**Target band gap within crystals that contain oxygen**

Which of 11 crystals that contain oxygen has a band gap of 1.11 eV within 0.20 eV? Band gap is calculated one candidate at a time with HSE06+D3(BJ) in VASP. The structures used had been relaxed with r2SCAN.

The candidates with their known mean atomic mass:

| candidate | structure | mean atomic mass (u) |
|---|---|---|
| CaSO4 | Cmcm | 23 |
| InCu7O4 | C2/m | 52 |
| SiGe3O8 | Immm | 31 |
| In2O | Pn-3m | 82 |
| Cu2O | Pn-3m | 48 |
| SiGe3O8 | Pmmm | 31 |
| MgZn3O4 | Pm | 36 |
| MgZnO2 | R-3m | 30 |
| ZnSnO3 | R32 | 46 |
| Na2BiSbO6 | R3 | 47 |
| MgZnSi2O6 | C2/c | 24 |

Earlier results for crystals that contain oxygen show that a higher mean atomic mass mostly goes with a smaller band gap. This guides the choice of candidates.

1. Starting with SiGe3O8 (Immm): band gap 4.41 eV.
2. Above the target, so a higher mean atomic mass is tried next. InCu7O4, at 52 u, gives 1.17 eV.

This crystal is the one looked for, and the search ends here.